Target: a minimum direct gap of 2.343 eV for Li3SbO4 (I4/mmm), within 0.010 eV. To get there, the biaxial strain in the (001) plane is changed and each run is calculated in the unnamed code with PBEsol. We can set up runs at 0, +0.8, +1.6 and +2.4 % and at no other setting.

Run 1, at 0 %, yields 2.408 eV. With the first run at the end of the range and the result too high, the search can only go one way. +1.6 % comes next and gives 2.276 eV. Straight-line estimate: +0.79 %. The run at +0.8 %, nearest to it, yields 2.341 eV. This meets the target of 2.343 eV. Search ends.

Each run from the steps above appears here in sequence.

```
strain (%)  minimum direct gap (eV)
0                             2.408
1.6                           2.276
0.8                           2.341
```